We search for the biaxial strain in the (0001) plane that brings the minimum direct gap of Ga3In3WO12 (R3) to 3.66 eV ± 0.02 eV, using HSE06@PBE in GPAW 26.7.0. Structure relaxation had been done beforehand with PBE. No settings other than -2, -1, 0, +1 and +2 % can be run.

We start at 0 % and obtain 3.56 eV.

The value is too low, but a single point gives no direction. At +1 % the result is 3.49 eV.

By a linear estimate, the target lies at about −1.4 %. The next run uses −1 %, the nearest available, and gives 3.65 eV.

This meets the target within the tolerance, which ends the search.